**A search for a given band gap among crystals of three elements**

The goal is a band gap of 4.92 eV, within 0.20 eV. There are 9 crystals of three elements to choose from, and each is calculated with HSE06 in the unnamed code only when needed. Before these calculations, the structures had been relaxed with another method, r2SCAN. The following table gives the mean atomic mass, which is known in advance for all candidates:

| candidate | structure | mean atomic mass (u) |
|---|---|---|
| YGa2N3 | P2_1/m | 45.1 |
| MnAl2Re3 | Amm2 | 111.3 |
| Zr3HfO8 | Pmmm | 48.3 |
| SrMoO4 | I4_1/a | 41.3 |
| YNbO4 | C2/m | 41.0 |
| In7As6P | R3m | 91.7 |
| Ba2Cu3O5 | Cmmm | 54.5 |
| HfNbSi | Ima2 | 99.8 |
| BaPdO3 | P6_3/mmc | 58.3 |

Earlier results for crystals of three elements show that those with a higher mean atomic mass mostly have a smaller band gap, and this guides the choice. We start with BaPdO3. Its band gap comes out as 3.16 eV. The result is too low, so the search moves to a lower mean atomic mass. For YNbO4, with 41.0 u, the value is 4.87 eV. Here the search ends, since this is the crystal we wanted.